## Effect of biaxial strain in the (0001) plane on the volume per atom of MgZn (WC type)

The aim is to find the biaxial strain in the (0001) plane at which the volume per atom of MgZn (WC type) reaches 17.25 Å³, within 0.03 Å³. This is determined by calculations with LDA in VASP. Results may be obtained at -0.75, 0, +0.75 and +1.5 %, but not at intermediate or other settings.

A first calculation at 0 % gives a value of 17.07 Å³. At this stage the result was too low. It is known that stretching a crystal usually gives it more volume. Accordingly, the search moved to +1.5 %, where the calculated value was 17.46 Å³. The straight line through the two most recent points crosses the target at about +0.69 %. A run at +0.75 %, the nearest available setting, gives 17.27 Å³. This satisfies the tolerance. In total the search comprised three runs.